The task is to find which of 10 films that contain gallium has an ionisation energy of 5.626 eV, to within 0.030 eV. We work through the candidates one by one. The calculations use PBEsol in VASP 6.6.1. The structures used here come from an earlier relaxation with PBE. We already have the band gap for each candidate from earlier calculations. Here they are.

| candidate | crystal structure | film | band gap (eV) |
|---|---|---|---|
| GaInSbAs(11-20) | P3m1 | 4.4 Å | 1.528 |
| AlGa2In3As3P3(10-10) | P31m | 6.2 Å | 0.870 |
| Ga2SiTe(11-20) | P3m1 | 8.3 Å | 0.866 |
| Al2GaIn2P5(11-20) | R3m | 8.0 Å | 1.349 |
| Ga2Se3(010) | – | 12 Å, Se at the surface | 1.225 |
| GaIn2Sb2As(11-20) | P3m1 | 9.0 Å | 0.729 |
| GaBiO3(001) | C2/m | 20.7 Å | 1.775 |
| Ga3AlAs4(010) | Cm | 4.1 Å | 1.826 |
| GaSb(110) | zinc blende | 17.6 Å | 0.332 |
| Ga4Se5S(010) | – | 12 Å, S at the surface | 1.226 |

Earlier results for films that contain gallium show a trend. Those with a larger band gap mostly have a higher ionisation energy. I used this to choose the next candidate. Our first candidate is Ga2Se3(010), with a calculated ionisation energy of 5.465 eV. That value is too low. We move to a larger band gap and take Al2GaIn2P5(11-20), whose band gap is 1.349 eV. The result is 5.481 eV. The value is too low, so the next crystal needs a larger band gap. We try GaInSbAs(11-20) (1.528 eV) and get 5.249 eV. With GaInSbAs(11-20), we got further from the target. This does not fit the rule of thumb. The band gap is only part of the story. The search continues. Since the result is too low, we look for a larger band gap. Ga3AlAs4(010) has 1.826 eV. Its result is 5.607 eV. This result is within the tolerance, so the search is over. This is the crystal we wanted.